Which of 11 crystals of space group Cmc2_1 comes to a mean nearest-neighbour distance of 2.11 Å, within 0.02 Å, was determined through successive PET-OMAD-S+D3(BJ) calculations in UPET, one candidate per run. The mean atomic mass of each candidate is already known and is listed in the following table.

```json
[
  {"candidate": "Si2N2O", "mean atomic mass (u)": 20.0},
  {"candidate": "Cs2LiVO4", "mean atomic mass (u)": 48.5},
  {"candidate": "BrF3", "mean atomic mass (u)": 34.2},
  {"candidate": "Zn3Se2S", "mean atomic mass (u)": 64.4},
  {"candidate": "ScIn2N3", "mean atomic mass (u)": 52.8},
  {"candidate": "In2BN3", "mean atomic mass (u)": 47.1},
  {"candidate": "Ga2InN3", "mean atomic mass (u)": 49.4},
  {"candidate": "ClF3", "mean atomic mass (u)": 23.1},
  {"candidate": "GaIn2N3", "mean atomic mass (u)": 56.9},
  {"candidate": "Zr3N2O3", "mean atomic mass (u)": 43.7},
  {"candidate": "Cs2VAgO4", "mean atomic mass (u)": 61.1}
]
```

For crystals of space group Cmc2_1, earlier calculations indicate that the mean nearest-neighbour distance is mostly larger where the mean atomic mass is higher. The search made use of this.

The initial candidate, Si2N2O, has a calculated mean nearest-neighbour distance of 1.67 Å. This is too low, so a crystal with a higher mean atomic mass is taken next: ScIn2N3, with a mean atomic mass of 52.8 u. It gives 2.10 Å. ScIn2N3 meets the target with 2.10 Å, after two runs.